**Choice of biaxial strain in the (11-20) plane for a target mean nearest-neighbour distance of CdTe (wurtzite)**

Runs with PBEsol in VASP 6.6.1 determine at which biaxial strain in the (11-20) plane the mean nearest-neighbour distance of CdTe (wurtzite) comes to 2.7925 Å, within 0.0020 Å. The available settings are limited to -2, -1, 0, +1 and +2 %.

The run at +1 % comes first and gives 2.8170 Å. The result so far is too high. The search continues on the side indicated by the fact that stretching a crystal usually moves its atoms apart, with 0 % giving 2.8107 Å. By linear estimate from the last two runs, the target lies at about −2.9 %. The run at −2 %, the nearest setting available, gives 2.7884 Å. Between −2 % and 0 % the target is crossed, so −1 % comes next and yields 2.7992 Å. None of the available settings meets the target. The results for −2 % and −1 %, which are neighbours, enclose 2.7925 Å but both lie outside the tolerance. Of the two, −2 % is closer, with 2.7884 Å. Linear interpolation gives an estimate of about −1.6 %.